To find a crystal with a density of 10.312 g/cm³, within 0.200 g/cm³, among 15 crystals that contain copper, the candidates are calculated successively with WC in SIESTA. The mean atomic mass of each candidate, already known, is listed in the following table.

| candidate | structure | mean atomic mass (u) |
|---|---|---|
| Cu2AgSn | Heusler | 88.42 |
| AlCu2Mo | F-43m | 62.51 |
| AlCuNF | P3m1 | 30.88 |
| Ni2CuSn3 | R-3c | 89.51 |
| NaCuO | P4/mmm | 34.18 |
| BaCuTeF | P4/nmm | 86.87 |
| NaLiCu2Se2 | P4mm | 52.49 |
| Cu2AuSn | Heusler | 110.69 |
| CsCu2F3 | Cmcm | 52.83 |
| Cu3Sn | P6_3/mmc | 77.34 |
| CuInS2 | P-4m2 | 60.62 |
| CuAg3 | Cu3Au type | 96.79 |
| AlCuSe2 | I-42d | 62.12 |
| CuPdSb2 | P-3m1 | 103.37 |
| Ga2InCu3O6 | C2/m | 45.07 |

Earlier results for crystals that contain copper show that those with a higher mean atomic mass mostly have a higher density, and this guides the choice of candidates.

1. For NaCuO, the first candidate, the calculation yields 4.087 g/cm³.
2. To raise the result, the search moves to a higher mean atomic mass, selecting CuAg3 (96.79 u). The value obtained is 10.316 g/cm³.

Accordingly, this is the crystal that was looked for, and no further candidates need be examined.